The question is which of 10 crystals that contain gallium has a minimum direct gap of 3.5 eV, within 0.1 eV. The minimum direct gap was calculated for one candidate at a time, with PBEsol in VASP. From earlier calculations, the volume per atom is already available for all candidates:

\begin{tabular}{lrr}
\hline
candidate & structure & volume per atom (Å³) \\
\hline
YGa3InN5 & Imm2 & 11.10 \\
Y3Ga2N5 & C2/m & 12.88 \\
AlGaIn2P4 & P-4m2 & 22.69 \\
Sc7GaN8 & P-6m2 & 12.94 \\
K3GaO3 & C2/m & 17.65 \\
MgScGaO4 & Imma & 11.18 \\
AlGaIn2N4 & I-4 & 12.99 \\
GaBN2 & P-4m2 & 8.36 \\
GaTlS2 & I4/mcm & 22.87 \\
ScGa2In3P6 & Cm & 23.57 \\
\hline
\end{tabular}

The choice of the next candidate is guided by earlier results for crystals that contain gallium, in which a larger volume per atom mostly coincided with a smaller minimum direct gap.

The calculation for GaTlS2, the first candidate, gives 0.5 eV. Too low, so GaBN2 was next, as its volume per atom of 8.36 Å³ is smaller. The result was 3.5 eV. This is the crystal in question, and the search ends after two runs.